## Searching crystals of three elements for a target band gap

One candidate at a time, HSEsol calculations in VASP 6.6.1 give the band gap of 12 crystals of three elements, until one reaches 4.5 eV within 0.2 eV. The geometries come from an earlier relaxation with r2SCAN. The candidates and their known mean atomic masses are as follows.

```
candidate	mean atomic mass (u)
Al3As2P (P3m1)	43.6
SrMnSn (P4/nmm)	87.1
ZnCuTe2 (P3m1)	96.0
Sc4AsP3 (Pm-3m)	43.5
MgSnAs2 (R3m)	73.2
Na3GaF6 (Fm-3m)	25.3
ZnSnAs2 (I-42d)	83.5
Ca3SeO2 (P-3m1)	38.5
Ga2PN (P3m1)	46.1
Mg3Ti2O7 (Cmc2_1)	23.4
CuAgS (Cmcm)	67.8
LiSbSe2 (I4_1/amd)	71.7
```

The choice of candidate follows a pattern seen earlier for crystals of three elements. Where the mean atomic mass is higher, the band gap is mostly smaller.

For CuAgS, calculated first, the result is 1.1 eV.

Since the value falls short of the target, Ca3SeO2 follows, with a lower mean atomic mass of 38.5 u. It yields 2.3 eV.

The last value is too low. A lower mean atomic mass points to Mg3Ti2O7, at 23.4 u, which gives 4.4 eV.

That settles the search: this crystal is the one wanted.